### Pressure required for a target minimum direct gap in AlHO2 (Pmn2_1)

This record addresses the following question: at which pressure does the minimum direct gap of AlHO2 (Pmn2_1) reach 5.69 eV, within 0.03 eV? The answer is determined by calculations with PBE in VASP. The search is restricted to the computed settings, namely 0, 2.5, 5 and 10 GPa.

The run at 5 GPa, the first of the series, gives 6.04 eV.

The value is too high, and a single point does not indicate the direction of change. A second run at 10 GPa gives 6.36 eV.

A straight line through the last two runs reaches the target at about −0.5 GPa. The nearest available setting is 0 GPa, which gives 5.69 eV.

The result is close enough to 5.69 eV, so no further runs are needed. The search took three runs.

For reference, every run described above is collected in the table below, in chronological order.

| pressure (GPa) | minimum direct gap (eV) |
|---|---|
| 5 | 6.04 |
| 10 | 6.36 |
| 0 | 5.69 |